Target: a lattice parameter b of 8.283 Å for KLaZr2O6 (Pmm2), within 0.005 Å. The pressure is varied in MACE-MPA-0 runs with MACE 0.3.16. Settings are limited to 0, 2, 4, 6 and 8 GPa.

At 0 GPa, the first run gives 8.380 Å. The value so far is too high. Since pressure usually shortens the lattice parameters, the next run uses 2 GPa, which gives 8.353 Å. Drawing a straight line through the last two results puts the target near 7.2 GPa. The closest available setting is 8 GPa, which gives 8.280 Å. The result is within tolerance, which ends the search after three runs.